Of 11 crystals that contain hafnium, the one whose density equals 6.197 g/cm³ to within 0.100 g/cm³ is to be identified. Calculations are done singly, with PBE using the unnamed code. As a guide, the mean atomic mass of each candidate is tabulated below.

| candidate | structure | mean atomic mass (u) |
|---|---|---|
| ZrHfSiGe | Pmma | 92.6 |
| BaSrHf2O6 | Fm-3m | 67.8 |
| HfTa2Nb2Si5 | R3m | 86.7 |
| HfC | P3m1 | 95.3 |
| ZrHfGe2O8 | C222 | 45.2 |
| HfSi6C7 | R3m | 30.8 |
| HfSi2 | Fddd | 78.2 |
| HfRuPb2O6 | P4mm | 79.0 |
| HfTiSi4 | F222 | 56.4 |
| ZrHfTiGeO8 | I-4 | 43.2 |
| HfSnO4 | I4_1/amd | 60.2 |

Previous results for crystals that contain hafnium point to a common tendency, namely that a higher mean atomic mass mostly accompanies a higher density. This informs the choice.

For HfC, the first candidate, the calculation gave 9.659 g/cm³. As the value is too high, the search moved to a lower mean atomic mass, choosing ZrHfGe2O8 (45.2 u). The calculation gave 5.894 g/cm³. The result falls short of the target. The next candidate is therefore HfSnO4, whose mean atomic mass is higher at 60.2 u. Its result was 7.490 g/cm³. The result exceeds the target. The next candidate is therefore HfTiSi4, whose mean atomic mass is lower at 56.4 u. Its result was 6.143 g/cm³. This identifies the crystal in question, and no further candidates were examined.